**Search over biaxial strain in the (0001) plane for a target density in NaNdS2 (R-3m)**

The question addressed here is what biaxial strain in the (0001) plane gives NaNdS2 (R-3m) a density of 4.035 g/cm³, within 0.005 g/cm³. It is answered by a sequence of PET-OMat-S+D3(BJ) calculations in UPET. Calculations are available only at the following settings: -1, -0.5, 0, +0.5 and +1 %.

At +0.5 %, the initial calculation yields 4.059 g/cm³. So far the result is too high. It is known that stretching a crystal usually lowers its density. The search therefore moves to +1 %, which yields 4.035 g/cm³. This is close enough to the target of 4.035 g/cm³ to satisfy the tolerance. The search therefore ends, having required two runs.